Calculations with PBE in VASP are used to find the biaxial strain in the (0001) plane that brings the in-plane stress of MnCoSn2O6 (R3) to 9.1 GPa, within 0.9 GPa. Calculations are available only at the following settings: -3, -1.5, +1.5 and +3 %.

A first run is made at +1.5 %. It gives 4.6 GPa. The result is too low, and because more stretching needs more tensile stress, the next setting is +3 %. It yields 8.5 GPa. The target of 9.1 GPa is thus met within the tolerance, and the search stops here.